To find the biaxial strain in the (001) plane at which the in-plane stress of CoNi2PtSi4 (Pm) comes to −2.10 GPa within 0.40 GPa, we ran SevenNet-l3i5 calculations in SevenNet. The possible settings were -2, -1, +1 and +2 %, and runs were restricted to these.

The first run, at +1 %, gave 1.83 GPa. Because more stretching needs more tensile stress and the last result was too high, the next setting followed directly: −1 %. Its run gave −1.99 GPa. That result met the target of −2.10 GPa, and no further runs were made.